## Crystals that contain silicon: screening by minimum direct gap

Which of 12 crystals that contain silicon has a minimum direct gap of 2.16 eV, within 0.20 eV? Candidates are calculated one at a time with HSE06 in the unnamed code.

Volumes per atom for each candidate, from earlier calculations:

```
candidate    structure  volume per atom (Å³)
Si3N4           P6_3/m                10.370
ScSiO             R-3m                14.595
Ca6SiGeO2       P4/mmm                20.892
CdAg2SiS4        I-42m                22.505
Cu2SiS3         Cmc2_1                17.857
Zr2SiGeO8        I-4m2                11.304
Cd2SiSnP4          I-4                23.305
SiGeSn2O8        I-4m2                10.936
CuAgHgSiTe4        I-4                29.850
SiGe2SnO8         Immm                 9.592
LaSiO             R-3m                20.040
LuSiO             R-3m                16.352
```

Earlier results for crystals that contain silicon show that those with a larger volume per atom mostly have a smaller minimum direct gap. This guides the choice among the candidates.

A first calculation on CuAgHgSiTe4 returns 0.71 eV. With the value too low, Cd2SiSnP4 comes next for its smaller volume per atom of 23.305 Å³, and it gives 1.97 eV. Close enough to 2.16 eV. This crystal is the one, found after two runs.